Here the task is to find, among 10 films with (0001) faces that contain zirconium, a crystal with a density of states near the Fermi level of 1.67 states/eV per atom, within 0.04 states/eV per atom. The density of states near the Fermi level is calculated in VASP 6.6.1 with PBEsol, candidate by candidate. From earlier calculations, the mean nearest-neighbour distances of the candidates are as follows.

```
candidate      crystal structure                     film  mean nearest-neighbour distance (Å)
Zr3Hf(0001)             P6_3/mmc                    7.6 Å                                 3.05
ZrCu2P2(0001)              P-3m1                   18.2 Å                                 2.33
ZrHfTi6(0001)                  –   9 Å, Zr at the surface                                 2.75
Zr3Nb2(0001)                   –  13 Å, Nb at the surface                                 2.97
Zr3Ti2(0001)                   –  13 Å, Ti at the surface                                 2.94
Sc2Zr3(0001)                   –  13 Å, Sc at the surface                                 3.09
Zr2Ti11(0001)                  –  12 Å, Zr at the surface                                 2.68
Zr(0001)                     hcp                    5.2 Å                                 2.92
Zr3CN(0001)                  R-3                    5.3 Å                                 2.12
Zr2Ta3(0001)                R-3m                   14.6 Å                                 2.76
```

Since earlier results for films with (0001) faces that contain zirconium mostly pair a larger mean nearest-neighbour distance with a higher density of states near the Fermi level, the candidates are chosen accordingly.

ZrHfTi6(0001) is taken first, with a result of 1.58 states/eV per atom. Since the value is too low, Zr2Ta3(0001) is chosen next for its larger mean nearest-neighbour distance of 2.76 Å. It yields 1.52 states/eV per atom. With Zr2Ta3(0001), the value moved away from the target instead of toward it. Evidently the mean nearest-neighbour distance is not the only factor, and the search goes on. Since the value is too low, Zr(0001) is chosen next for its larger mean nearest-neighbour distance of 2.92 Å. It yields 1.68 states/eV per atom. With this result the search is complete after three runs, and this crystal is the one sought.